# Selection of a crystal with a target Grüneisen parameter from crystals of space group R-3

Calculations with PBEsol in VASP 6.6.1 are used to identify which of 16 crystals of space group R-3 has a Grüneisen parameter of 0.52, within 0.03. The candidates are treated one at a time. Values of the bulk modulus, known from earlier calculations, are tabulated below for all candidates.

```json
[
  {"candidate": "AlGaF6", "bulk modulus (GPa)": 39},
  {"candidate": "LiNbO3", "bulk modulus (GPa)": 89},
  {"candidate": "KSbO3", "bulk modulus (GPa)": 72},
  {"candidate": "MgSiO3", "bulk modulus (GPa)": 202},
  {"candidate": "Pd2PtTe6", "bulk modulus (GPa)": 69},
  {"candidate": "ZnGeO3", "bulk modulus (GPa)": 186},
  {"candidate": "MgGeO3", "bulk modulus (GPa)": 178},
  {"candidate": "CaMgSi2O6", "bulk modulus (GPa)": 133},
  {"candidate": "CdPdF6", "bulk modulus (GPa)": 30},
  {"candidate": "CaSnB2O6", "bulk modulus (GPa)": 124},
  {"candidate": "ZrCdO3", "bulk modulus (GPa)": 149},
  {"candidate": "MgGeSe3", "bulk modulus (GPa)": 62},
  {"candidate": "MgGeS3", "bulk modulus (GPa)": 77},
  {"candidate": "CdGeO3", "bulk modulus (GPa)": 166},
  {"candidate": "MgSiSe3", "bulk modulus (GPa)": 67},
  {"candidate": "ZnPdF6", "bulk modulus (GPa)": 39}
]
```

Earlier results for crystals of space group R-3 show that those with a higher bulk modulus mostly have a larger Grüneisen parameter. This guides the choice of candidates. Starting with MgGeSe3, the calculation gives a Grüneisen parameter of 1.33. As the value exceeds the target, the next candidate is chosen with a lower bulk modulus. This is CdPdF6 (30 GPa), which yields 0.54. CdPdF6 meets the target with 0.54, after two runs.